## Which of the crystals of space group P-43m that contain nitrogen reaches the target maximum zone-centre phonon frequency without LO shift

Among 9 crystals of space group P-43m that contain nitrogen, we look for a maximum zone-centre phonon frequency without LO shift of 488.5 cm⁻¹, within 9.0 cm⁻¹, and run LDA in CP2K 2026.2 on one candidate at a time. From earlier calculations, the volume per atom of each candidate is known:

```
candidate  volume per atom (Å³)
B4AsN3                    7.475
Al4AsN3                  12.666
GaSb3N4                  16.489
In4AsN3                  17.893
TiAl3N4                  10.610
Ga4AsN3                  13.589
Al4P3N                   16.967
ScIn3N4                  14.898
Al4PN3                   12.280
```

Earlier work on crystals of space group P-43m that contain nitrogen shows the maximum zone-centre phonon frequency without LO shift mostly falling as the volume per atom rises, so candidates with a larger volume per atom are expected to have a lower maximum zone-centre phonon frequency without LO shift.

Our first calculation, on ScIn3N4, returns 623.8 cm⁻¹. Too high. The next candidate, Al4P3N, has a larger volume per atom (16.967 Å³) and yields 526.0 cm⁻¹. From a linear estimate, the target lies at a volume per atom of about 17.760 Å³. Among the candidates left, In4AsN3 is closest with 17.893 Å³, giving 482.7 cm⁻¹. With this result the search finds its crystal and stops after three runs.